**How I picked one of the crystals that contain arsenic for its isotopically pure lattice thermal conductivity at 300 K**

Here the goal is an isotopically pure lattice thermal conductivity at 300 K of 16.0 W/(m K), to within 0.8 W/(m K), among 11 crystals that contain arsenic. I did the calculations one by one with PET-OMAD-S in UPET.

For each candidate, the Debye temperature is known from earlier calculations and is shown below.

| candidate | structure | elastic Debye temperature (K) |
|---|---|---|
| Al2GaAs2P | I-4m2 | 373 |
| Ga6Sb2AsP3 | P3m1 | 308 |
| SrMg2As2 | P-3m1 | 342 |
| In6Sb2AsP3 | P3m1 | 225 |
| Ca2AsI | R-3m | 237 |
| In5Sb4As | R3m | 197 |
| Al5Sb3As2 | Imm2 | 307 |
| Al6SbAs4P | P3m1 | 348 |
| AlGa2As3 | I-4m2 | 325 |
| AlIn2As3 | I-4m2 | 260 |
| In2CuAsTe2 | I-4m2 | 200 |

Earlier results for crystals that contain arsenic suggest that the isotopically pure lattice thermal conductivity at 300 K is mostly higher when the Debye temperature is higher. That guided my choice.

I began with In2CuAsTe2. Its isotopically pure lattice thermal conductivity at 300 K comes out at 7.7 W/(m K).

The value is too low, so AlIn2As3 is tried next for its higher Debye temperature of 260 K. It gives 12.6 W/(m K).

The straight line through the last two points hits the target around a Debye temperature of 302 K. Al5Sb3As2 is closest among the rest, with 307 K, and gives 27.1 W/(m K).

After three runs, I have to stop here without a match. Going by the results so far and the rule I used to choose candidates, the crystal I'm after should have a Debye temperature between 260 K and 307 K, but none of the candidates I haven't tried yet falls in that range. The closest I got was 12.6 W/(m K) for AlIn2As3.